For CaZnO2 (P3m1), we look for the biaxial strain in the (0001) plane that brings the mean nearest-neighbour distance to 2.229 Å, allowing a deviation of 0.002 Å, and we do so by running rigid-ion Morse calculations in LAMMPS 22 Jul 2025. We should keep in mind that runs are possible only at -2, -1, 0, +1 and +2 %.

The search opens with a run at -2 %, which gives 2.196 Å. To correct a value that is too low, we use the fact that stretching a crystal usually moves its atoms apart. It points to 0 % as the next setting, for which we find 2.215 Å. That step moved the right way yet fell short, so the next run is at +1 %, further along, and it yields 2.225 Å. Going on in the same direction, to +2 %, because the last step did not go far enough, we obtain 2.235 Å. The target of 2.229 Å falls between the results for +1 % and +2 %, two adjacent settings, and neither is close enough to count. We therefore report the closer one, +1 %, with 2.225 Å, and note that a linear estimate puts the target at about +1.4 %.